Selecting a crystal from crystals that contain lutetium by its band gap

The question is which of 10 crystals that contain lutetium has a band gap within 0.080 eV of 2.802 eV. Calculations with r2SCAN+D3(BJ) in the unnamed plane-wave code are made for one candidate after another. The structures were not relaxed at the level used here. They were relaxed beforehand with r2SCAN.

The table below gives the known mean atomic mass for every candidate.

```json
[
  {"candidate": "Lu4Zn2CuIr (R-3m)", "mean atomic mass (u)": 135.80},
  {"candidate": "La3LuO6 (Cm)", "mean atomic mass (u)": 68.77},
  {"candidate": "Lu2S3 (R-3c)", "mean atomic mass (u)": 89.22},
  {"candidate": "LuY2ScO6 (Cm)", "mean atomic mass (u)": 49.37},
  {"candidate": "Lu2O3 (R-3c)", "mean atomic mass (u)": 79.59},
  {"candidate": "LuYAl2O6 (Imm2)", "mean atomic mass (u)": 41.38},
  {"candidate": "Lu2SO2 (Ima2)", "mean atomic mass (u)": 82.80},
  {"candidate": "LuTa2InO8 (P2)", "mean atomic mass (u)": 64.97},
  {"candidate": "LuVO4 (I4_1/amd)", "mean atomic mass (u)": 48.32},
  {"candidate": "LuGaO3 (R3c)", "mean atomic mass (u)": 58.54}
]
```

Earlier results for crystals that contain lutetium show that those with a higher mean atomic mass mostly have a smaller band gap. This guides the choice of candidates. The first candidate, LuVO4, gives 3.316 eV. Since the result lies above the target, a crystal with a higher mean atomic mass is taken next: LuGaO3, at 58.54 u, which gives 4.214 eV. Contrary to expectation, LuGaO3 lies further from the target. This shows that the mean atomic mass alone does not decide the outcome. Since the result is too high, Lu2S3 is chosen next for its higher mean atomic mass of 89.22 u. It yields 2.857 eV. The target was 2.802 eV, and this result lies within the tolerance. This crystal is therefore the one that was sought.